### Tuning the change in volume per atom of MgAg (CsCl type) by pressure

The aim of this search is to find the pressure at which the change in volume per atom of MgAg (CsCl type) reaches -11.370 %, within 0.500 %. Each setting is checked by a calculation with PBEsol in VASP 6.6.1. The available settings are 4, 8, 12 and 16 GPa, and runs at any other setting are not possible.

The first run, at 8 GPa, gives -8.541 %.

This is too high, and a single run does not show which way the setting should move, so a second run follows at 16 GPa. It gives -14.250 %.

A straight line through the last two runs reaches the target at about 12.0 GPa. The nearest available setting is 12 GPa, which gives -11.631 %.

The result is within the tolerance, so the workflow accepts it and stops the search.